**Formation energy of HfSn3O8 (C2/m) as a function of share of Sn replaced by Ge**

Here the formation energy of HfSn3O8 (C2/m) should come out at −2.103 eV/atom, within 0.003 eV/atom. The unknown is the share of Sn replaced by Ge. We search for it with SevenNet-l3i5 runs in SevenNet 0.13.0. Runs are only possible at 0, 33.3, 66.7 and 100 %.

We start at 33.3 %. The result is −2.068 eV/atom.

The result lies above the target, and one run gives no direction. So we also run at 0 %, which gives −2.103 eV/atom. That is close enough to −2.103 eV/atom. The search stops after two runs.